Using UPET with PET-OMat-S, we go through 10 crystals that contain niobium, one at a time, to find a Young's modulus of 64.08 GPa within 10.00 GPa.

For each candidate, the formation energy is known from earlier calculations and appears below.

```
candidate,formation energy (eV/atom)
NbSi3Ge3C (R3m),0.33
Ti5Nb2NiSi8 (Pm),-0.61
Hf2Ti2NbN5 (I4mm),-1.62
Ti2TaNbAl12 (Pmmm),-0.38
Hf2NbCN2 (P-3m1),-1.29
Ta3Nb4Ru7 (P4mm),-0.24
ZrHfNb4 (F-43m),0.05
HfTaNbC3 (Imm2),-0.75
NbRu6Mo (P4/mmm),-0.06
Zr2Hf2NbN5 (Cm),-1.66
```

For crystals that contain niobium, earlier results suggest a simple guide: a higher formation energy usually comes with a lower Young's modulus.

The search begins with Zr2Hf2NbN5, which gives 316.07 GPa. With the result above the target, the next choice is Ti2TaNbAl12, which has a higher formation energy of -0.38 eV/atom. Its result is 206.54 GPa. Too high. We move to ZrHfNb4, whose formation energy is higher at 0.05 eV/atom, and get 57.98 GPa. That lies close enough to 64.08 GPa, so this is the crystal the search was meant to find.